### Which share of Si replaced by Sn brings TiSi3O8 (P3m1) to the wanted band gap

You wanted to know at which share of Si replaced by Sn TiSi3O8 (P3m1) has a band gap of 4.315 eV, to within 0.080 eV. I ran r2SCAN in GPAW at several settings to find out. The setup allows runs at 0, 33.3, 66.7 and 100 %, but not at any other setting.

The run at 66.7 % came first, with 3.778 eV.

The value was below the target, so I added a run at 0 % to see the direction. That gave 4.749 eV.

From a linear estimate through the last two runs, the target should be at about 30 %. At 33.3 %, the nearest available setting, the result was 4.270 eV.

This lands close enough to the target of 4.315 eV, and the search ended after three runs.